Finding the strain along [100] under uniaxial stress that gives MgCuPCl (Pmm2) a chosen volume per atom

Suppose we want the volume per atom of MgCuPCl (Pmm2) to be 22.96 Å³, within 0.02 Å³. At which strain along [100] under uniaxial stress does this happen? We find out through calculations with PW91, run in SIESTA. Only -1.5, -0.75, 0, +0.75 and +1.5 % are available as settings for the runs, and any answer must be chosen from among them.

At 0 %, the starting point of the search, the result is 22.74 Å³. Since the result so far is too low and since stretching a crystal usually gives it more volume, the sensible next step is +0.75 %. Running it gives 22.85 Å³. Using a straight line through the last two points, we estimate that the target lies at about +1.50 %. The run at +1.5 %, the nearest available setting, yields 22.96 Å³. That result is close enough to the target, 22.96 Å³, and the search ends after three runs.